Tuning the lattice parameter c of ZrB2 (P6/mmm) by share of Zr replaced by Nb

The task is to locate the share of Zr replaced by Nb for which the lattice parameter c of ZrB2 (P6/mmm) equals 3.40 Å, with a tolerance of 0.01 Å. All runs use PBE in Quantum ESPRESSO. Calculations are available only at 0, 33.3, 66.7 and 100 %, so the question can be answered only for these settings.

Starting at 100 %, the calculation returns 3.33 Å.

Because the opening run at the extreme end of the range already produced a value below the target, the search could move in one direction only. At 66.7 % the result was 3.40 Å. This lies within the tolerance, and the search ends.